This search looks among 10 crystals of the NiAs type for one whose density of states near the Fermi level is 0.567 states/eV per atom within 0.010 states/eV per atom, calculating candidates one by one with optB88-vdW in VASP 6.6.1. The table below gives the volume per atom of each candidate, taken from earlier calculations.

```
candidate,volume per atom (Å³)
InAs,24.27
PdSb,21.24
NiSb,17.75
NiTe,18.79
NiBi,19.90
PtSb,21.66
NiSe,15.64
MnAs,15.78
NiS,13.50
PtSn,20.90
```

Among crystals of the NiAs type, a larger volume per atom has mostly gone with a lower density of states near the Fermi level in earlier results, which helped direct the search.

The first candidate is PtSn, whose density of states near the Fermi level comes out as 0.402 states/eV per atom. Since the result lies below the target, we turn to a crystal with a smaller volume per atom, namely MnAs (15.78 Å³), which yields 0.715 states/eV per atom. The straight line through the last two points reaches the target at a volume per atom near 18.20 Å³, and NiSb, whose volume per atom of 17.75 Å³ is closest among those left, yields 0.569 states/eV per atom. That places it within the tolerance, and the search concludes after three runs.